I searched for the share of P replaced by As that gave Ga2In4Sb3P3 (C2) a formation energy of -0.282 eV/atom within 0.001 eV/atom, calculating each setting with PET-MAD-S 1.6 in UPET. Only the settings 0, 33.3, 66.7 and 100 % were available for runs, so I could not check anything in between.

The first run, at 100 %, gave -0.291 eV/atom. The result from the first run, made at an end setting, was too low. Because no setting existed past that end, the search could only continue in one direction, and 66.7 % gave -0.287 eV/atom.

From a linear estimate based on the last two runs, the target lay at about 25 %. I used 33.3 %, the nearest setting available, and got -0.282 eV/atom. That matched the target of -0.282 eV/atom within the tolerance, so I stopped.